Calculations with PBE, performed in VASP, were used to establish at which biaxial strain in the (001) plane the mean nearest-neighbour distance of Cu3AgBr4 (P-43m) came to 2.524 Å within a tolerance of 0.001 Å. Runs were possible only at the following settings: -2, -1, 0, +1 and +2 %.

At 0 %, the initial calculation yielded 2.519 Å. The current value was too low, and because stretching a crystal usually moves its atoms apart, the search turned to the side this implied. At +1 % the result was 2.521 Å. The last two results, joined by a straight line, pointed to roughly +2.5 %. Since +2 % was the nearest available setting, the run was made there, giving 2.524 Å. This value satisfied the tolerance set for the target, and the search finished after three runs in total.